The task: find the pressure at which the maximum zone-centre phonon frequency without LO shift of YCd3 (Fm-3m) comes to 162.8 cm⁻¹, within 0.8 cm⁻¹. The runs use r2SCAN in VASP 6.6.1. We may pick from 0, 1, 2, 3 and 4 GPa. No other setting can be run.

At 0 GPa, the first run gives 158.1 cm⁻¹.

At the end of the range, the first run gave a value that is too low. That leaves settings on one side only. Next is 2 GPa, which gives 166.6 cm⁻¹.

By a straight line through the last two points, the target lies at about 1.1 GPa. The run at 1 GPa, the nearest setting, gives 162.4 cm⁻¹.

Close enough. The target of 162.8 cm⁻¹ is reached, and the search ends after three runs.